Which of these 14 germanium-doped crystals has a maximum gap near the Fermi level of 1.884 eV, within 0.100 eV? The maximum gap near the Fermi level is calculated with PBEsol in the unnamed code, one candidate at a time.

Earlier calculations have already provided the distance to the site's neighbours for all candidates. They are:

\begin{tabular}{lrrr}
\hline
candidate & crystal structure & defect & mean distance to neighbours (Å) \\
\hline
Al5SbAs3P & R3m & Ge-doped, cell of 40 atoms & 2.441 \\
Mg2InAgTe4 & I-42m & Ge-doped, cell of 32 atoms & 2.745 \\
Ga3In4AsP6 & Cm & Ge-doped, cell of 28 atoms & 2.513 \\
Ga2TeSe2 & I4\_1md & Ge-doped, cell of 40 atoms & 2.598 \\
ZnAlGaSe4 & I-4 & Ge-doped, cell of 35 atoms & 2.540 \\
ZnSe & wurtzite & Ge-doped, cell of 36 atoms & 2.660 \\
MgSiN2 & Pna2\_1 & Ge-doped, cell of 32 atoms & 2.225 \\
CdS & wurtzite & Ge-doped, cell of 36 atoms & 2.579 \\
Al4GaInAs2P4 & C2 & Ge-doped, cell of 36 atoms & 2.478 \\
GaBiTeO6 & P312 & Ge-doped, cell of 54 atoms & 1.913 \\
KPH2O4 & Fdd2 & Ge-doped, cell of 32 atoms & 1.765 \\
Ga3InP4 & Amm2 & Ge-doped, cell of 32 atoms & 2.452 \\
CuPN2 & I-42d & Ge-doped, cell of 32 atoms & 2.169 \\
LaAsO4 & I4\_1/a & Ge-doped, cell of 24 atoms & 1.774 \\
\hline
\end{tabular}

Since earlier results for germanium-doped crystals show a larger distance to the site's neighbours mostly going with a smaller maximum gap near the Fermi level, the search follows that pattern when choosing candidates. Starting with Ge-doped LaAsO4, we get 4.021 eV. The result is above the target, so the next candidate should have a larger distance to the site's neighbours. Ge-doped MgSiN2, with 2.225 Å, comes out at 1.860 eV. That fits, so the search stops with this crystal.